# Searching crystals of space group P3m1 for a chosen formation energy

The question was which of 8 crystals of space group P3m1 had a formation energy of −3.1590 eV/atom, within 0.0600 eV/atom. We calculated the formation energy one candidate at a time, with PBE in SIESTA 5.4.2.

This was the mean atomic mass we already knew for each candidate:

```
candidate	mean atomic mass (u)
ZrNbN2	53.0
TiWC2	63.9
Cd2PCl	72.8
CoNiPd	74.7
PdPtAsI	125.8
YScTi2O6	32.6
TiAl2Ag	52.4
NbSiN2	37.3
```

Among crystals of space group P3m1, earlier results showed a higher mean atomic mass mostly going with a higher formation energy, and that guided which candidate we picked. First up was CoNiPd. Its formation energy was 0.0719 eV/atom. To bring the value down, the next pick had a lower mean atomic mass. It was YScTi2O6, whose mean atomic mass was 32.6 u, and the result was −3.1476 eV/atom. That result met the target, and we were done after two runs.